## Search among films with (100) faces for a target electron affinity

Which of 8 films with (100) faces has an electron affinity of 2.59 eV, within 0.07 eV? Candidates are run in turn with PBEsol in GPAW with local orbitals. All structures were first relaxed with r2SCAN and then used as input. Table of band gaps for all candidates, taken from earlier calculations:

```json
[
  {"candidate": "In3As2P(100)", "crystal structure": "I-4m2", "film": "8.5 Å", "band gap (eV)": 1.0},
  {"candidate": "ZrHfS4(100)", "crystal structure": "I-4m2", "film": "10.1 Å", "band gap (eV)": 0.8},
  {"candidate": "Sc2GeTe4(100)", "crystal structure": "I-4m2", "film": "8.7 Å", "band gap (eV)": 0.6},
  {"candidate": "SiGe(100)", "crystal structure": "Ama2", "film": "3.9 Å, H-capped", "band gap (eV)": 2.1},
  {"candidate": "ScTaO4(100)", "crystal structure": "I-4m2", "film": "5.9 Å", "band gap (eV)": 2.1},
  {"candidate": "Cd3SeS2(100)", "crystal structure": "Imm2", "film": "8.4 Å", "band gap (eV)": 1.6},
  {"candidate": "Cd2SeS(100)", "crystal structure": "Pmn2_1", "film": "4.2 Å", "band gap (eV)": 2.2},
  {"candidate": "SiO2(100)", "crystal structure": "I4_1/amd", "film": "5.3 Å", "band gap (eV)": 4.1}
]
```

In earlier results for films with (100) faces, band gaps and electron affinities mostly moved in opposite directions: a larger band gap, a smaller electron affinity. This trend guides the selection here. First candidate: ScTaO4(100). Calculated electron affinity: 4.33 eV. The value exceeds the target. Next is SiO2(100), which has a larger band gap (4.1 eV). Result: 2.63 eV. SiO2(100) gives 2.63 eV, which is within tolerance. The search is complete after two runs.